Tuning the lattice parameter c of PbClF (P4/nmm) through the pressure

For PbClF (P4/nmm), the pressure is varied until the lattice parameter c reaches 7.02 Å within 0.01 Å, with each run calculated by PBEsol in Quantum ESPRESSO. At settings other than 0, 2, 4 and 6 GPa, no runs could be done.

Starting at 0 GPa gives a value of 7.18 Å. Up to this point the value was too high. It is known that pressure usually shortens the lattice parameters, so the search moved to 2 GPa and obtained 7.09 Å. A straight line through the last two runs reaches the target at about 3.6 GPa. The nearest available setting is 4 GPa, which gives 7.02 Å. The difference from the target is within the tolerance, and the search was complete after three runs.